### Pressure as a control of the density of states near the Fermi level in TaInO2 (R-3m)

We determine the pressure at which the density of states near the Fermi level of TaInO2 (R-3m) reaches 0.442 states/eV per atom, within 0.008 states/eV per atom, using PBE calculations in CP2K. All structures used here were relaxed beforehand with PBEsol. Calculations are available only at 0, 5, 10 and 15 GPa.

Starting at 10 GPa, we obtain 0.315 states/eV per atom. The value is too low. One run cannot indicate the direction, so we add a second run at 0 GPa, which gives 0.442 states/eV per atom. This result lies within the tolerance, which ends the search after two runs.